The question here is which biaxial strain in the (100) plane brings the mean nearest-neighbour distance of CdSn2Pb3S6 (Cmmm) to 2.769 Å, within 0.003 Å. I ran PBEsol in VASP to find it. The available runs cover -1.5, -0.75, 0, +0.75 and +1.5 % and nothing in between.

At 0 % the result is 2.786 Å.

At this point the value was too high, and it is known that stretching a crystal usually moves its atoms apart. Following that, I tried -0.75 %, which gave 2.769 Å.

That is close enough, so no further runs were needed.